Which of 9 crystals of space group Fm-3m has a formation energy of −2.580 eV/atom, within 0.100 eV/atom? We calculate the formation energy for one candidate at a time with PBEsol in SIESTA 5.4.2. Previous calculations provide the volume per atom of each candidate. The table lists them.

| candidate | volume per atom (Å³) |
|---|---|
| CuAu7 | 16.49 |
| Pt7Sn | 15.63 |
| Sr2ZnWO6 | 12.51 |
| Cs2TaNbO6 | 13.74 |
| Ba2CaMoO6 | 14.52 |
| Ba2TiMoO6 | 12.81 |
| Na3ScF6 | 14.39 |
| Tl2SnCl6 | 26.59 |
| YNbCd2O6 | 13.93 |

Within crystals of space group Fm-3m, earlier results show that the formation energy is mostly higher when the volume per atom is larger. Candidates are chosen with this in mind. Starting with CuAu7, we get 0.011 eV/atom. This is too high, so the next candidate has a smaller volume per atom: Sr2ZnWO6, with 12.51 Å³. It gives −2.675 eV/atom. This crystal is the one that was looked for, and the search ends.